## Screening of crystals that contain selenium for a target effective hole mass

Among 15 crystals that contain selenium, a crystal with an effective hole mass of 0.51 mₑ within 0.03 mₑ is sought. The effective hole mass is calculated for one candidate at a time, with LAK in VASP 6.6.1. Structural relaxation had been carried out separately, with PBE+D3(BJ), prior to these calculations.

For each candidate, the minimum direct gap has been obtained in earlier calculations. The values are as follows.

| candidate | structure | minimum direct gap (eV) |
|---|---|---|
| Mo2SeS3 | P3m1 | 1.4 |
| Sc2SeS2 | P-3m1 | 1.9 |
| WMoSe2S2 | P-6m2 | 1.3 |
| Sn3Se5S | R3 | 1.3 |
| WSeS | R3m | 2.0 |
| MoTeSe | P6_3mc | 1.4 |
| Hf3PtSe5S3 | P3m1 | 1.3 |
| Sn3Se2S4 | P3m1 | 1.8 |
| Hf2SnSe3S3 | Cm | 1.4 |
| InSbTeSe2 | R3m | 1.2 |
| P2Se3 | P2_1/c | 2.1 |
| ZrSn3Se8 | P-3m1 | 0.5 |
| GaIn3TeSe3 | Cm | 1.0 |
| Ga2In2Se3S | R3m | 1.1 |
| Sc2BiSbTe2Se4 | Cm | 0.7 |

Earlier results for crystals that contain selenium show that those with a larger minimum direct gap mostly have a larger effective hole mass. For crystals that contain selenium, this is used to guide the choice. The effective hole mass of Sn3Se5S, taken first, comes out as 0.63 mₑ. With the result too high, Ga2In2Se3S is calculated next, as its minimum direct gap of 1.1 eV is smaller. The value obtained is 0.29 mₑ. A linear estimate from the last two results places the target at a minimum direct gap near 1.2 eV. The closest remaining candidate is InSbTeSe2, at 1.2 eV, which yields 0.50 mₑ. This crystal is therefore the one sought, and the search ends after three runs.